Target: a band gap of 3.235 eV, within 0.200 eV. Candidates: 10 crystals of space group C2. Method: r2SCAN in GPAW, one candidate per run. All calculations start from structures relaxed earlier with PBE.

The candidates and their known mean atomic masses:

| candidate | mean atomic mass (u) |
|---|---|
| SnCO4 | 32 |
| LiScBi2O7 | 53 |
| HfTiSi3Ge | 64 |
| Al8Cu3Ir | 50 |
| Ge4Se5S3 | 65 |
| Al8Cu3Rh | 42 |
| SiCO4 | 17 |
| GeSnPb6C4 | 124 |
| GeCO4 | 25 |
| Al5Sb2P3 | 47 |

The search is guided by earlier results for crystals of space group C2, in which a higher mean atomic mass mostly came with a smaller band gap.

The calculation for GeSnPb6C4 comes first and yields 0.000 eV. Below target, so the next candidate is Ge4Se5S3, with a lower mean atomic mass of 65 u. It gives 2.121 eV. By a linear estimate, the target corresponds to a mean atomic mass of about 34 u. Among the remaining crystals, SnCO4 at 32 u is closest. It gives 2.744 eV. The result falls short of the target. Next comes GeCO4, whose mean atomic mass is lower at 25 u. Result: 4.520 eV. The search ended without a match. From the results so far and the search rule, the wanted crystal should have a mean atomic mass between 25 u and 32 u. No untried candidate lies in that range. Closest result: SnCO4, with 2.744 eV.